## Searching crystals that contain carbon for a given density

Problem: find a crystal among 10 crystals that contain carbon with a density of 12.6 g/cm³, within 0.1 g/cm³. Method: calculate the density with PBE in VASP 6.6.1, candidate by candidate.

The mean atomic mass of every candidate is already known and is listed below.

| candidate | structure | mean atomic mass (u) |
|---|---|---|
| BaC3 | P6_3/mmc | 43.3 |
| SiB5C | C2/m | 13.4 |
| AlC | rock salt | 19.5 |
| Si2B2C | P6_3/mmc | 18.0 |
| Ge4BC3 | Pmn2_1 | 42.2 |
| Ca3C | Cu3Au type | 33.1 |
| Li5C | P-6m2 | 7.8 |
| NaC2 | Pmmn | 15.7 |
| HfC | Pc | 95.3 |
| Be4Ga2C | P4mm | 26.8 |

In crystals that contain carbon, as earlier results show, the density is mostly higher where the mean atomic mass is higher. This points to which candidate to take. We begin with Be4Ga2C. Its density comes out as 3.2 g/cm³. Since the value is too low, we choose HfC, whose mean atomic mass is higher, at 95.3 u. Its result is 12.6 g/cm³. Its value matches the target of 12.6 g/cm³ within the tolerance, and the search stops after two runs.